The question is at which strain along [010] under uniaxial stress the band gap of Mg3Zn2CdO6 (Cm) reaches 1.22 eV, within 0.01 eV. Calculations with PBEsol in VASP answer it. Calculations are available only at -3, -1.5, 0, +1.5 and +3 %, so the answer must be chosen from these settings.

The search begins at 0 % with a value of 1.26 eV.

The value is too high so far, and the direction of change is not yet known, so -3 % is tried next. The result is 1.19 eV.

From a linear estimate based on the last two runs, the target should lie near -1.7 %. The run at -1.5 %, the nearest available setting, gives 1.23 eV.

The target of 1.22 eV is thereby reached within the tolerance, after three runs in total.